Finding the biaxial strain in the (0001) plane that gives AlGa2N3 (P3m1) the required density

This search finds the biaxial strain in the (0001) plane that brings the density of AlGa2N3 (P3m1) to 4.937 g/cm³, with a tolerance of 0.010 g/cm³. All runs were done with PBE in CP2K. Keep in mind that the calculations are available at 0, +1, +2 and +3 % and at no other settings.

A first calculation at 0 % returns 5.023 g/cm³.

At this point the result is too high. It is known that stretching a crystal usually lowers its density. Following that, the next run uses +1 %, and the value there is 4.942 g/cm³.

This is acceptably close to the target of 4.937 g/cm³, so the search is complete.